Crystals of three elements: screening by effective electron mass

Goal: which of 12 crystals of three elements has an effective electron mass of 0.28 mₑ, within 0.03 mₑ? Effective electron mass calculated one candidate at a time, with PW91 in FLEUR. Crystal structures: relaxed with PBEsol first. The values here were calculated on those.

Below is the minimum direct gap for every candidate, taken from earlier calculations.

```
candidate                  minimum direct gap (eV)
ZrSnO4 (Cmmm)                                 2.22
BaSrF4 (R-3m)                                 6.98
Lu2Zr2O7 (Fd-3m)                              2.18
AlBiO3 (R3c)                                  3.08
ScInN2 (P3m1)                                 1.50
InAlN2 (P3m1)                                 1.00
ZnSnO3 (R32)                                  1.32
NaScSe2 (R-3m)                                1.92
AlGa2As3 (I-4m2)                              0.84
YAlO3 (Imma)                                  4.45
LaAlO3 (cubic perovskite)                     3.67
LaLuO3 (P3m1)                                 4.38
```

Earlier results on crystals of three elements: minimum direct gap and effective electron mass mostly rise together. A larger minimum direct gap usually means a larger effective electron mass. This guides which candidate to try.

1. Started with NaScSe2. Got 0.65 mₑ.
2. Too high. Next comes AlGa2As3, whose minimum direct gap is smaller at 0.84 eV. Its result is 0.06 mₑ.
3. Linear estimate: minimum direct gap near 1.24 eV. Nearest remaining candidate is ZnSnO3, at 1.32 eV. Got 0.19 mₑ.
4. From the last two results, a straight line points to a minimum direct gap of about 1.65 eV. Ran ScInN2 (P3m1) (1.50 eV): 0.21 mₑ.

Result: none. Wanted a crystal with a minimum direct gap between 1.50 eV and 1.92 eV. This follows from the results so far and the rule that guided the search. No remaining candidate has a value there. ScInN2 (P3m1) was nearest, at 0.21 mₑ.